This search looks among 12 films with (110) faces for one whose ionisation energy is 5.8 eV within 0.1 eV, calculating candidates one by one with PBEsol in GPAW 26.7.0.

The table below gives the mean nearest-neighbour distance of each candidate, taken from earlier calculations.

| candidate | crystal structure | film | mean nearest-neighbour distance (Å) |
|---|---|---|---|
| SrSe(110) | rock salt | 11.0 Å | 3.03 |
| YAsO4(110) | I4_1/amd | 10.0 Å | 1.80 |
| HfSnS4(110) | Imma | 7.7 Å | 2.44 |
| CsKSe(110) | half-Heusler | 5.7 Å | 3.26 |
| SnSiO4(110) | C222_1 | 10.2 Å | 1.70 |
| InAgS2(110) | I-42d | 8.2 Å | 2.43 |
| CdTe(110) | zinc blende | 13.9 Å | 2.77 |
| AgGaS2(110) | I-42d | 4.0 Å | 2.29 |
| BaS(110) | rock salt | 13.7 Å | 3.06 |
| GaAs(110) | zinc blende | 12.1 Å | 2.45 |
| InAgSe2(110) | I-42d | 4.3 Å | 2.53 |
| CuBr(110) | zinc blende | 7.9 Å | 2.39 |

The choice of candidates was guided by earlier results for films with (110) faces, in which a larger mean nearest-neighbour distance mostly came with a lower ionisation energy. We begin with HfSnS4(110), which gives 6.2 eV. Since the result lies above the target, we turn to a crystal with a larger mean nearest-neighbour distance, namely InAgSe2(110) (2.53 Å), which yields 5.8 eV. That places it within the tolerance, and the search concludes after two runs.